Among 8 crystals of space group Pmm2 that contain oxygen, a crystal with a band gap of 4.455 eV, within 0.080 eV, was sought by calculating the band gap of one candidate after another with PBE0 in VASP. The atomic positions and cell shapes had been optimized beforehand with r2SCAN.

The table below gives the known mean atomic mass of every candidate.

```
candidate,mean atomic mass (u)
Ba2TiPbO6,62.6
Ba2ZrTiO6,51.0
Sr2HfTiO6,49.8
Sr2TiSnO6,43.8
BaSrZrTiO6,46.0
Sr2ZrTiO6,41.0
Ba3HfTi2O9,55.3
Sr2HfPbO6,65.7
```

Among crystals of space group Pmm2 that contain oxygen, a higher mean atomic mass has in earlier results mostly gone with a smaller band gap, which served as a guide in choosing the next candidate. The initial candidate, Sr2ZrTiO6, has a calculated band gap of 4.806 eV. This is too high, so a crystal with a higher mean atomic mass is taken next: Sr2TiSnO6, with a mean atomic mass of 43.8 u. It gives 4.408 eV. Its result meets the target of 4.455 eV within the tolerance, which identifies it as the crystal sought.